**Finding the share of Si replaced by Ge that gives SiO2 (P1) the wanted formation energy**

So here's the problem: for SiO2 (P1), what share of Si replaced by Ge gives a formation energy of −2.373 eV/atom, to within 0.060 eV/atom? We'll work it out with MACE-MPA-0 calculations in MACE. The set of possible runs is limited to 0, 25, 50, 75 and 100 %.

We start at 100 % and get −1.764 eV/atom. So the opening run was at the edge of the range, and it gave too high a value. There is no room to go further out, which means every remaining candidate is on one side. We take 50 % next and get −2.345 eV/atom. So the result falls within the tolerance, and the search is finished after two runs.